Finding the strain along [110] under uniaxial stress that gives Ba2ZnWO6 (Fm-3m) a chosen transverse strain

The transverse strain of Ba2ZnWO6 (Fm-3m) depends on the strain along [110] under uniaxial stress. We look for the strain along [110] under uniaxial stress that gives −0.30 %, within 0.07 %. For this we run PET-MAD-S 1.6+D3(BJ) calculations in UPET. Settings in between cannot be run. The allowed settings are -2.4, -1.2, +1.2 and +2.4 %.

At −1.2 %, the first run gives 0.35 %.

The last result was too high. The next step follows from the fact that a crystal that is stretched in one direction usually shrinks across it. We therefore try +2.4 %. The run gives −0.63 %.

A linear estimate from the last two runs points to about +1.2 %. We take the nearest setting, +1.2 %. The result is −0.33 %.

The value lies within the tolerance. We stop after three runs.